Calculations with PBEsol in VASP are used to find, among 9 films with (001) faces, one with an ionisation energy of 4.12 eV within 0.20 eV. Each calculation treats a single candidate.

For each candidate, the table below gives the band gap obtained in previous calculations.

<table>
<tr><th>candidate</th><th>crystal structure</th><th>film</th><th>band gap (eV)</th></tr>
<tr><td>ZnP2(001)</td><td>P4_12_12</td><td>4.6 Å</td><td>1.5</td></tr>
<tr><td>LiAlO2(001)</td><td>P4_12_12</td><td>11.0 Å</td><td>3.8</td></tr>
<tr><td>KF(001)</td><td>rock salt</td><td>5.3 Å</td><td>5.2</td></tr>
<tr><td>SiO2(001)</td><td>P4_12_12</td><td>10.6 Å</td><td>3.7</td></tr>
<tr><td>CaO(001)</td><td>rock salt</td><td>11.9 Å</td><td>3.0</td></tr>
<tr><td>SrS(001)</td><td>rock salt</td><td>17.9 Å</td><td>2.3</td></tr>
<tr><td>CsAgCl2(001)</td><td>–</td><td>11 Å, Ag at the surface</td><td>2.7</td></tr>
<tr><td>KVSe2(001)</td><td>C2/c</td><td>7.8 Å</td><td>0.3</td></tr>
<tr><td>Al2Ge2O7(001)</td><td>C2/c</td><td>9.1 Å</td><td>3.4</td></tr>
</table>

For films with (001) faces, previous calculations indicate that the ionisation energy is mostly higher where the band gap is larger. The candidates are selected on this basis.

For LiAlO2(001), the first candidate, the calculation gives 6.34 eV. Since the value is too high, the search moves to a smaller band gap and takes ZnP2(001) (1.5 eV), which yields 5.05 eV. Too high a result calls for a smaller band gap. The candidate KVSe2(001), at 0.3 eV, gives 4.05 eV. The search ends with KVSe2(001), which gives 4.05 eV and thus meets the target of 4.12 eV.